### Solving for the biaxial strain in the (010) plane at which Al2GaInO6 (Cm) reaches a target mean nearest-neighbour distance

The biaxial strain in the (010) plane is varied for Al2GaInO6 (Cm). The aim is a mean nearest-neighbour distance of 1.802 Å, with a tolerance of 0.001 Å. The unnamed code computes each run with r2SCAN. We can run the calculation at -3, -2, -1 and 0 %, and at no other setting.

First run: at 0 %, the value is 1.821 Å. The value so far is too high. We know that stretching a crystal usually moves its atoms apart. The next setting is therefore -1 %. It gives 1.814 Å.

From the last two runs, a straight line gives about -2.7 %. We take -3 %, the nearest setting. It returns 1.802 Å. This is within the tolerance. The search ends.